At what pressure does the density of MgS (rock salt) come to 2.873 g/cm³, within 0.020 g/cm³? The runs below, done with LDA in GPAW, answer this. I should say that runs are possible at 0, 3, 6, 9 and 12 GPa and at nothing in between.

At 0 GPa, the first calculation gave 2.778 g/cm³.

The value so far is too low. Since pressure raises the density, the next setting belongs on the side that corrects this, so I tried 3 GPa, which gives 2.872 g/cm³.

This result is close enough to 2.873 g/cm³, so no further runs are needed. The search took two runs in total.